## Search among crystals of four elements for a specified value of the volume per atom

Which of 14 crystals of four elements has a volume per atom of 10.3 Å³, to within 0.6 Å³, is determined by calculating one candidate after another with r2SCAN in the unnamed plane-wave code. The table below summarizes the mean atomic mass of each candidate, which does not need to be calculated.

```json
[
  {"candidate": "HfTi2PbO6", "structure": "P4/mmm", "mean atomic mass (u)": 58},
  {"candidate": "BaSrIn2O5", "structure": "Cc", "mean atomic mass (u)": 59},
  {"candidate": "Ti2RuCN2", "structure": "Imm2", "mean atomic mass (u)": 39},
  {"candidate": "Cs2YAgF6", "structure": "Fm-3m", "mean atomic mass (u)": 58},
  {"candidate": "Nb2VWO8", "structure": "Cmm2", "mean atomic mass (u)": 46},
  {"candidate": "TiAlCN", "structure": "P3m1", "mean atomic mass (u)": 25},
  {"candidate": "GaIn2As2P", "structure": "I-4m2", "mean atomic mass (u)": 80},
  {"candidate": "SrSn2PbO6", "structure": "P4/mmm", "mean atomic mass (u)": 63},
  {"candidate": "Zr2TaSiC4", "structure": "P3m1", "mean atomic mass (u)": 55},
  {"candidate": "Ti2VC2N", "structure": "I4mm", "mean atomic mass (u)": 31},
  {"candidate": "VMo2SiC4", "structure": "P3m1", "mean atomic mass (u)": 40},
  {"candidate": "Cd5Te2Se2S", "structure": "R3m", "mean atomic mass (u)": 101},
  {"candidate": "HfTiGe2O6", "structure": "I4mm", "mean atomic mass (u)": 47},
  {"candidate": "Nb2VCN2", "structure": "P-6m2", "mean atomic mass (u)": 46}
]
```

Earlier results for crystals of four elements show that those with a higher mean atomic mass mostly have a larger volume per atom. This was used to guide the choice of candidates.

The search is started with Cd5Te2Se2S, which gives 30.6 Å³.

A crystal with a lower mean atomic mass is required because the result lies above the target. VMo2SiC4, with a mean atomic mass of 40 u, is calculated next and gives 11.8 Å³.

This result is too high, so a crystal with a lower mean atomic mass is taken next: Ti2RuCN2, with a mean atomic mass of 39 u. It gives 9.9 Å³.

As this value lies within the tolerance of the target, the search among the crystals was concluded with this candidate.